**Selecting from crystals of three elements by maximum zone-centre phonon frequency without LO shift**

We search 11 crystals of three elements for one with a maximum zone-centre phonon frequency without LO shift of 220.93 cm⁻¹ (to within 20.00 cm⁻¹), calculating candidates one by one with PET-MAD-S 1.6 in UPET. For each candidate, the volume per atom is already known from earlier calculations:

| candidate | volume per atom (Å³) |
|---|---|
| KClF2 (R-3m) | 17.290 |
| NbCu2Pt (P4/mmm) | 14.377 |
| Al2PtRh (P4/mmm) | 13.878 |
| B2PN (P3m1) | 8.819 |
| Ti3VB4 (Pm) | 10.225 |
| Ti6CN5 (P-3m1) | 9.666 |
| Na5LiSe6 (P-62m) | 25.037 |
| Pb6SeS5 (P-6m2) | 33.054 |
| Si5GeSn2 (Cm) | 23.792 |
| Si4SnC (Imm2) | 18.375 |
| Zr8CN7 (C2/m) | 12.277 |

Earlier results for crystals of three elements show that those with a larger volume per atom mostly have a lower maximum zone-centre phonon frequency without LO shift, which guides our choice among them.

Our first calculation, for B2PN, yields 1001.25 cm⁻¹.

To bring the value down, the search moves to a larger volume per atom and takes Pb6SeS5 (33.054 Å³), which gives 239.97 cm⁻¹.

This is the crystal we were after, which completes the search.